This search looks for a crystal with a density of 3.7 g/cm³, within 0.1 g/cm³, among 10 crystals of three elements. Each candidate in turn gets a PBE+D3 calculation in CP2K.

The following table gives the mean atomic mass of the candidates, known before the search.

```
candidate,structure,mean atomic mass (u)
GaBP2,R3m,35.6
GaInP2,Pmc2_1,61.6
ZnPbTe2,P3m1,131.9
Cd4SeS3,Amm2,78.1
GaPO4,I-4,27.4
ZnCdTe2,P-4m2,108.2
Ga4AsP3,Amm2,55.8
AgBiO2,P6_3/mmc,87.2
GaPO4,P3_121,27.4
La5PN4,C2/m,78.2
```

Among crystals of three elements, a higher mean atomic mass mostly goes with a higher density, according to earlier results. The search uses this to choose among the candidates.

1. First, we calculate La5PN4 and obtain 6.4 g/cm³.
2. The result lies above the target. We move to a lower mean atomic mass and take GaPO4 (I-4) (27.4 u), which yields 3.1 g/cm³.
3. Joining the last two results by a straight line gives a mean atomic mass of roughly 36.6 u. We take GaBP2 (35.6 u), the nearest candidate left, and obtain 3.7 g/cm³.

With this result, the crystal matches the target, and the search finishes.